A survey of crystals of three elements for a chosen transverse speed of sound

To find which of 14 crystals of three elements reaches a transverse speed of sound of 1.53 km/s within 0.09 km/s, the candidates are calculated one after another with SevenNet 0.13.0 at the SevenNet-l3i5 level. Previous calculations have established the mean nearest-neighbour distance for each candidate, and the table that follows gathers these results.

| candidate | mean nearest-neighbour distance (Å) |
|---|---|
| YAlO3 (R32) | 2.03 |
| GaAlSb2 (P4/mmm) | 2.87 |
| Ta2AlRu3 (P4/mmm) | 2.69 |
| Hf4ZnPt (C2/m) | 2.90 |
| BaNbO3 (cubic perovskite) | 2.25 |
| MgZn2Se3 (P3m1) | 2.50 |
| MgCuO2 (Cm) | 1.97 |
| HfCrN2 (P4/mmm) | 2.19 |
| Ti2MnIr (P4/mmm) | 2.64 |
| Zr3NbO8 (Pmmm) | 2.21 |
| ZrGe5N8 (R-3m) | 1.96 |
| WSiGe (I4mm) | 2.66 |
| AlGaCo (half-Heusler) | 2.45 |
| Ni3AuSn2 (P6/mmm) | 2.63 |

Among crystals of three elements, earlier results indicate that a larger mean nearest-neighbour distance mostly goes together with a lower transverse speed of sound, which served as a guide in selecting the next candidate.

ZrGe5N8 is taken as the first candidate and yields 4.31 km/s.

Because the last value is too high, Hf4ZnPt is chosen next for its larger mean nearest-neighbour distance of 2.90 Å, yielding 1.46 km/s.

This value matches the target of 1.53 km/s within the tolerance, so this crystal is the one sought.